Among 12 films that contain calcium, a crystal with a minimum direct gap of 2.798 eV, within 0.200 eV, was sought. Candidates were calculated one after another using PBEsol in GPAW.

Values of mean nearest-neighbour distance for each candidate, taken from earlier calculations, were as follows.

| candidate | crystal structure | film | mean nearest-neighbour distance (Å) |
|---|---|---|---|
| CaMoO4(001) | I4_1/a | 11.3 Å | 1.8669 |
| CaS(001) | rock salt | 5.6 Å | 2.7724 |
| Ca2Ge2Te3Se3(010) | Cm | 4.8 Å | 2.6291 |
| CaMg2Bi2(0001) | P-3m1 | 7.6 Å | 2.9146 |
| CaSO4(110) | F-43m | 12.0 Å | 1.6098 |
| CaF2(111) | fluorite | 15.6 Å | 2.3427 |
| CaAl2Si2(11-20) | P-3m1 | 4.1 Å | 2.5621 |
| Ca2SnO4(010) | Pbam | 4.8 Å | 2.0981 |
| CaZnF4(001) | I4_1/a | 8.2 Å | 1.9750 |
| SrCaTi2O6(100) | I-42m | 10.8 Å | 1.9788 |
| Ba2CaMoO6(110) | Fm-3m | 8.8 Å | 2.1087 |
| Ca4SiGe(101) | P4/mmm | 8.2 Å | 3.0696 |

Candidates were picked using a trend seen in earlier results for films that contain calcium, where those with a larger mean nearest-neighbour distance mostly showed a smaller minimum direct gap.

For the first candidate, CaS(001), the calculated minimum direct gap was 2.586 eV. Being too low, the value called for a crystal with a smaller mean nearest-neighbour distance. CaAl2Si2(11-20), at 2.5621 Å, was chosen and gave 0.879 eV. Contrary to the rule of thumb, CaAl2Si2(11-20) moved the result away from the target. This showed that mean nearest-neighbour distance alone did not decide the outcome, and the search went on. To bring the value up toward the target, Ba2CaMoO6(110) was taken next for its smaller mean nearest-neighbour distance of 2.1087 Å. The result was 1.880 eV. A straight line through the last two results put the target at a mean nearest-neighbour distance of about 1.6929 Å. Of the remaining candidates, CaSO4(110) came nearest, with 1.6098 Å, and it gave 4.901 eV. The last two results, joined by a straight line, suggested a mean nearest-neighbour distance of about 1.9571 Å. The next run was therefore for CaZnF4(001), at 1.9750 Å, and gave 5.052 eV. The result for CaZnF4(001) did not follow the rule of thumb and moved away from the target. Mean nearest-neighbour distance was evidently not all that mattered, and further candidates were calculated. Being too high, the value called for a crystal with a larger mean nearest-neighbour distance. Ca2SnO4(010), at 2.0981 Å, was chosen and gave 2.709 eV. This crystal was within the tolerance of the target, and the search ended after six runs.